SevenNet-0 calculations in SevenNet, one candidate at a time, are used to find which of 12 crystals with the spinel structure has a formation energy of -0.5799 eV/atom to within 0.0900 eV/atom.

From earlier calculations, the volume per atom of each candidate is known:

| candidate | volume per atom (Å³) |
|---|---|
| CdAl2O4 | 10.856 |
| LiMn2Te4 | 27.585 |
| Sc2ZnO4 | 12.278 |
| CaRh2O4 | 12.904 |
| LiMn2S4 | 17.071 |
| Cr2CdS4 | 19.684 |
| Al2CuO4 | 9.711 |
| MgAl2O4 | 9.742 |
| Y2CdS4 | 25.861 |
| ZnAl2O4 | 9.766 |
| LiMn2Se4 | 21.505 |
| MgRh2O4 | 11.604 |

In earlier results for crystals with the spinel structure, volume per atom and formation energy mostly rise together: a larger volume per atom goes with a higher formation energy. The next candidate is chosen on that basis.

Starting with MgRh2O4: -1.2895 eV/atom.

Too low, so a crystal with a larger volume per atom is next: LiMn2S4 (volume per atom 17.071 Å³). It gives -0.7407 eV/atom.

A linear estimate puts the target at a volume per atom of about 18.673 Å³. Cr2CdS4 comes nearest with 19.684 Å³ and yields -0.7266 eV/atom.

To bring the value up, LiMn2Se4 is chosen for its larger volume per atom (21.505 Å³). Result: -0.5701 eV/atom.

This crystal meets the target within the tolerance. The search stops here.